# Finding a crystal with a wanted defect formation energy among point defects in crystals that contain germanium

This search goes through 9 point defects in crystals that contain germanium to find one with a defect formation energy of 2.0 eV, within 0.1 eV. The defect formation energy is calculated with optB88-vdW in CP2K, one candidate at a time. The table below collects the maximum shift of a host atom for all candidates, known from earlier calculations.

```
candidate   crystal structure                                               defect  max. shift of a host atom (Å)
SiGe4                    C2/m    Si-on-Ge antisite (site 3 of 4), cell of 30 atoms                            0.1
Ge3Bi2Te6                 R3m           Te vacancy (site 2 of 6), cell of 32 atoms                            0.3
Ge3Sn3N8                  P-6  N vacancy (next to 2 Ge and 1 Sn), cell of 27 atoms                            0.4
Si3Ge3N8                   P3                    Li interstitial, cell of 29 atoms                            0.2
GeBi2Te4                 R-3m           Te vacancy (3-fold site), cell of 27 atoms                            0.4
SiGe11                     Cm          Ge vacancy (site 3 of 11), cell of 23 atoms                            0.5
BaSrZn2Ge2              P-6m2                    Ge interstitial, cell of 25 atoms                            1.5
GeSb2Te4                 R-3m                  Te-on-Ge antisite, cell of 28 atoms                            0.1
Si3Ge4Sn                 Pmm2                  Si-on-Sn antisite, cell of 32 atoms                            0.2
```

What do earlier results for point defects in crystals that contain germanium tell us? Mostly, a larger maximum shift of a host atom goes together with a higher defect formation energy, and we will let this guide the choice.

To start, we calculate the Ge vacancy in SiGe11 and obtain 2.5 eV. The value lies above the target. A crystal with a smaller maximum shift of a host atom is therefore next: the Te vacancy in Ge3Bi2Te6, whose maximum shift of a host atom is 0.3 Å. It gives 2.0 eV. That value is close enough to the target of 2.0 eV, and this crystal is the one the search was after. It took two runs.